Target band gap among crystals of space group R3m

Calculations with PBEsol in Quantum ESPRESSO were made, one candidate at a time, to find which of 11 crystals of space group R3m had a band gap of 0.404 eV within 0.090 eV. The candidates, with their mean nearest-neighbour distance from earlier calculations, were as follows.

| candidate | mean nearest-neighbour distance (Å) |
|---|---|
| GaIn4As3P2 | 2.5423 |
| InNO3 | 1.5808 |
| Ti2TaNbN4 | 2.1299 |
| InAlSb2 | 2.7000 |
| Co2NiRuSi8 | 2.2964 |
| SiGe3C | 2.1631 |
| YZnGaO4 | 1.9821 |
| TiZnNi3SiO8 | 1.8265 |
| Hg2AsI | 2.6745 |
| TiSiC2 | 1.9272 |
| SrAsH | 1.9553 |

The candidates were ordered using earlier results for crystals of space group R3m: in those, a larger mean nearest-neighbour distance mostly meant a smaller band gap. SiGe3C came first and gave a band gap of 0.000 eV. Being too low, the result pointed to a smaller mean nearest-neighbour distance. SrAsH (1.9553 Å) was calculated next and gave 0.440 eV. That result was within the tolerance, and the search among the crystals ended with this one.